The biaxial strain in the (0001) plane at which GaAlP2 (P3m1) reaches a target volume per atom

The aim is to find the biaxial strain in the (0001) plane that gives GaAlP2 (P3m1) a volume per atom of 20.3 Å³, to within 0.1 Å³. We run calculations with PBE in VASP to find it. Only the following settings are possible for the runs: -2, -1, 0, +1 and +2 %.

We begin with a run at 0 %. It gives 20.9 Å³. It is known that stretching a crystal usually gives it more volume. The current value is too high, so the next setting was −2 %. This run gave 20.2 Å³. This is within the tolerance, and the search is finished.